### Finding a crystal with a chosen band gap among crystals that contain sulfur

Calculations with GLLB-SC in GPAW are made for one candidate after another, to find which of 10 crystals that contain sulfur has a band gap of 2.62 eV within 0.10 eV. Structural relaxation had been carried out earlier with PBEsol, not with the method of these calculations.

The table below gives the known mean atomic mass of every candidate.

| candidate | mean atomic mass (u) |
|---|---|
| Zn4SeS3 (Cm) | 54.58 |
| K2S3 (Cmc2_1) | 34.88 |
| ZrHfS4 (P2_1/m) | 66.33 |
| Mg6TeSeS4 (R3) | 40.05 |
| Zn3HgSe2S2 (Amm2) | 77.35 |
| Sr4Te3S (Pm-3m) | 95.67 |
| CdZnS2 (R3m) | 60.48 |
| MgZn2S3 (I-4m2) | 41.87 |
| AgBiS2 (R-3m) | 95.24 |
| MgCd2HgSe2S2 (Pm) | 83.97 |

The choice is guided by earlier results for crystals that contain sulfur: in these, a higher mean atomic mass mostly accompanies a smaller band gap.

1. First, Zn3HgSe2S2 is calculated, giving 1.73 eV.
2. Since the result is too low, CdZnS2 is chosen next for its lower mean atomic mass of 60.48 u. The result is 2.66 eV.

The calculation for CdZnS2 gives 2.66 eV, which meets the target after two runs.